The question is at which pressure the lattice parameter a of Hg3Te2Se (I-4m2) reaches 4.50 Å, within 0.01 Å. Calculations with r2SCAN in VASP answer it. Runs are possible only at the following settings: 0, 2, 4 and 6 GPa.

The first setting is 4 GPa. It yields 4.47 Å. The current value is too low. It is known that pressure usually shortens the lattice parameters. The next setting is chosen on that basis. The run uses 0 GPa. It gives 4.58 Å. Drawing a straight line through the last two runs puts the target at about 2.9 GPa. The run is made at 2 GPa, as close as possible. It gives 4.52 Å. The search ends without a match. The target, 4.50 Å, falls between the results for 2 GPa and 4 GPa. These two settings are adjacent. Neither lies within the tolerance. The best result is 4.52 Å, obtained with 2 GPa. Interpolating linearly gives about 2.8 GPa.